Searching crystals of space group Pmm2 for a given effective electron mass

The question is which of 8 crystals of space group Pmm2 has an effective electron mass of 0.08 mₑ, within 0.02 mₑ. The effective electron mass is calculated for one candidate at a time with PBEsol in VASP 6.6.1.

Here is the band gap for each candidate, taken from earlier calculations:

| candidate | band gap (eV) |
|---|---|
| MgZnTeSe | 1.20 |
| Ca2ZrSnO6 | 2.65 |
| Al2In2Sb3As | 0.32 |
| SnPbBi2O6 | 0.65 |
| Al2GaBN4 | 2.62 |
| Ba3Sn4PbO12 | 1.26 |
| Zr2HfSnO8 | 2.57 |
| Al3InSb2As2 | 0.37 |

In crystals of space group Pmm2, the band gap and effective electron mass have tended to move together in earlier results: a larger band gap mostly means a larger effective electron mass. That guides the search.

The first candidate is Zr2HfSnO8, with an effective electron mass of 0.45 mₑ. This is too high. Going to a smaller band gap leads to SnPbBi2O6, at 0.65 eV, which gives 0.57 mₑ. With SnPbBi2O6 the value went the wrong way, contrary to the expected trend. The band gap clearly does not determine everything. Since the result is too high, I moved to a crystal with a smaller band gap, namely Al2In2Sb3As (0.32 eV), which gives 0.04 mₑ. A straight line through the last two results puts the target at a band gap of about 0.34 eV. Of the remaining candidates, Al3InSb2As2 is closest, at 0.37 eV, and it gives 0.07 mₑ. This crystal matches the target within tolerance, which ends the search.